This section determines the biaxial strain in the (0001) plane at which Al3In4As4P3 (R3m) has a density of 4.380 g/cm³, to within 0.006 g/cm³, using PET-OMat-S calculations in UPET 0.3.1. I could run the calculations only at the following settings: -1, -0.5, 0, +0.5 and +1 %.

The first run, at +0.5 %, gave 4.297 g/cm³.

The last result was too low, and because stretching a crystal usually lowers its density, the following run used -0.5 %. It returned 4.361 g/cm³.

According to a linear estimate, the target lies at about -0.80 %. The run at -1 %, as close to this as the settings allow, gave 4.393 g/cm³.

The search ended without a match. The target of 4.380 g/cm³ falls between the results for the neighbouring settings -1 % and -0.5 %, but both lie outside the tolerance. I report -1 % as the closest, at 4.393 g/cm³, and linear interpolation places the target near -0.80 %.